**Tuning the density of AlH3 (R-3c) by pressure**

Target: a density of 1.719 g/cm³ for AlH3 (R-3c), within 0.020 g/cm³. Setting: pressure. Method: PBEsol in VASP 6.6.1. Calculations are available only at 0, 5, 10, 15 and 20 GPa.

Run one uses 0 GPa and gives 1.562 g/cm³. The value so far is too low. Since pressure raises the density, the next run uses 10 GPa. It gives 1.858 g/cm³. A linear estimate from the last two runs gives about 5.3 GPa. We run at 5 GPa, the closest setting, and obtain 1.733 g/cm³. The tolerance is met, and the search ends here.